Finding the biaxial strain in the (100) plane that gives Sr2CoNiO6 (P4/mmm) a target volume per atom

The aim here is to find the biaxial strain in the (100) plane at which Sr2CoNiO6 (P4/mmm) has a volume per atom of 10.497 Å³, within 0.020 Å³, using PBEsol calculations in VASP. Runs are possible at -3.6, -2.4, -1.2 and 0 % and at no other setting.

Starting at 0 % gives a value of 10.809 Å³. At this point the result is too high. It is known that stretching a crystal usually gives it more volume, so the search moves to −2.4 %, obtaining 10.508 Å³. With this value inside the tolerance, the workflow finishes.